## Finding the strain along [0001] under uniaxial stress at which LaYGa2O6 (R32) reaches a target volume per atom

We want a volume per atom of 11.945 Å³ for LaYGa2O6 (R32), within 0.010 Å³. The setting to change is the strain along [0001] under uniaxial stress. All runs are PET-OMat-S calculations in UPET 0.3.1. The choice is limited to -1, 0, +1 and +2 %. A run at a setting in between is not possible.

We begin with 0 % and obtain 11.803 Å³. The last run gives a value that is too low. The next setting follows from the fact that stretching a crystal usually gives it more volume. It is +2 %, and it gives 11.939 Å³. This is close enough to 11.945 Å³. The search ends after two runs.